### Search among films that contain tungsten for a target surface energy

Among 12 films that contain tungsten, one with a surface energy of 2.379 J/m² within 0.030 J/m² is searched for. Each candidate is calculated in turn with EAM using LAMMPS. The mean nearest-neighbour distance of each candidate is known from earlier calculations and is listed below.

| candidate | crystal structure | film | mean nearest-neighbour distance (Å) |
|---|---|---|---|
| TaW6(10-10) | R-3 | 6.8 Å | 2.699 |
| TiW2(100) | Fmmm | 7.8 Å | 2.712 |
| AgW2(11-20) | CdI2 type | 9.3 Å | 2.744 |
| ReW2(001) | Fmmm | 19.9 Å | 2.678 |
| W3Mo(010) | P2_1/m | 8.9 Å | 2.715 |
| TiTa2W3(100) | P2/m | 11.2 Å | 2.708 |
| WMo3(010) | Cmmm | 8.9 Å | 2.710 |
| AgW4(010) | Fmmm | 8.9 Å | 2.730 |
| W4Mo(0001) | R-3m | 13.7 Å | 2.693 |
| Ta5W4Mo(110) | P4/mmm | 9.1 Å | 2.760 |
| Re2W5(110) | C2/m | 8.6 Å | 2.645 |
| TaWMo(100) | Fmm2 | 6.3 Å | 2.730 |

Earlier results for films that contain tungsten show that those with a larger mean nearest-neighbour distance mostly have a lower surface energy. This is used to guide the choice of candidates.

1. AgW4(010) is calculated first, giving 2.134 J/m².
2. The result is too low. WMo3(010), whose mean nearest-neighbour distance is smaller at 2.710 Å, follows and gives 2.267 J/m².
3. The linear estimate based on the last two results is a mean nearest-neighbour distance of 2.693 Å. W4Mo(0001), with 2.693 Å, is the closest candidate left, and 3.339 J/m² is obtained.
4. From a straight line through the two latest results, a mean nearest-neighbour distance of about 2.708 Å is expected. Of the remaining crystals, TiTa2W3(100) (2.708 Å) is nearest, giving 2.809 J/m².

The search is recorded as unsuccessful after four runs. The mean nearest-neighbour distance of the wanted crystal should lie between 2.708 Å and 2.710 Å, as inferred from the results and the rule that guided the search. Among the untried candidates, none has a mean nearest-neighbour distance in that range. Of the computed crystals, WMo3(010) came closest, at 2.267 J/m².